The question is which of 12 crystals of four elements has a volume per atom of 24.593 Å³, within 0.800 Å³. The volume per atom is calculated with PBEsol in VASP, one candidate at a time.

The mean atomic mass is already known for every candidate, as listed below.

\begin{tabular}{lr}
\hline
candidate & mean atomic mass (u) \\
\hline
InCd2AgS4 (Pmn2\_1) & 72 \\
Pb6Te4SeS (Cmmm) & 155 \\
Sr2PdTeO6 (I4/m) & 51 \\
Rb2KAu3Sb2 (R-3m) & 131 \\
Zr2HfSiO8 (I-4) & 43 \\
AlIn4BP6 (P3m1) & 57 \\
ZrNbSi2Ge2 (C2) & 64 \\
Ta2NbVC3 (R3m) & 77 \\
LiAgH2O2 (Pm) & 25 \\
ZnCdHg4S6 (Cm) & 98 \\
Mg2Co3Pd3C2 (P-4m2) & 57 \\
Y2GaInN4 (P2/m) & 52 \\
\hline
\end{tabular}

Among crystals of four elements, a higher mean atomic mass has mostly gone together with a larger volume per atom in earlier results, and we can use that to pick candidates.

For Mg2Co3Pd3C2, the first one tried, the volume per atom is 12.118 Å³. That is too low, so the next candidate should have a higher mean atomic mass: Rb2KAu3Sb2, with 131 u. It gives 31.613 Å³. Drawing a straight line through the last two points, the target sits near a mean atomic mass of 104 u. The closest remaining crystal is ZnCdHg4S6, at 98 u, which gives 24.212 Å³. So this crystal is the one, found after three runs.